### Tuning the volume per atom of CuSe2O5 (C2/c) by biaxial strain in the (010) plane

The question considered here is the biaxial strain in the (010) plane at which CuSe2O5 (C2/c) attains a volume per atom of 13.292 Å³, with a tolerance of 0.020 Å³. Calculations with SevenNet-0+D3(BJ), carried out in SevenNet, are used to answer it. Calculations are available only at -1.5, -0.75, 0, +0.75 and +1.5 %.

The first run, at +1.5 %, gives 13.728 Å³. Because stretching a crystal usually gives it more volume, a value that is too high points to 0 % as the next setting. This run gives 13.494 Å³.

The last two results, joined by a straight line, point to about -1.29 %. The nearest available setting is used, at -1.5 %, and gives 13.287 Å³. The target of 13.292 Å³ is thus reached at -1.5 %, where the calculation gives 13.287 Å³.